Out of 11 films that contain tin, the aim was to find one with a surface energy of 0.29 J/m², allowing 0.05 J/m². Candidates were calculated one after another with r2SCAN in the unnamed plane-wave code.

Earlier calculations had given the mean nearest-neighbour distance for every candidate. These values are collected in the following table.

```
candidate	crystal structure	film	mean nearest-neighbour distance (Å)
MoSiSn(0001)	P3_212	7.0 Å	2.551
HfTiNi2Sn2(110)	Pmn2_1	11.5 Å	2.519
MgSn2Pb2Se5(010)	Imm2	12.0 Å	2.754
GeSn2C(100)	Pmn2_1	7.8 Å	2.270
Ge2Sn3C(11-20)	P3m1	4.1 Å	2.352
InSnBi(100)	I4mm	3.6 Å	3.091
Pt2Sn3(0001)	P6_3/mmc	6.5 Å	2.708
Sr2ZrSnO6(100)	P4/mbm	5.8 Å	2.084
PtSn4(001)	Ccce	6.4 Å	2.648
NaSnP(11-20)	P6_3mc	7.9 Å	2.643
Ag2SnTe2Se(010)	Cmc2_1	20.1 Å	2.679
```

Among films that contain tin, earlier results showed that the surface energy was mostly lower where the mean nearest-neighbour distance was larger. The search followed this trend. The first candidate was MoSiSn(0001), whose surface energy came out as 1.35 J/m². The last value exceeded the target, so InSnBi(100), with its larger mean nearest-neighbour distance of 3.091 Å, was calculated next, giving 0.32 J/m². The result was within the tolerance of the target, which identified this crystal as the one sought.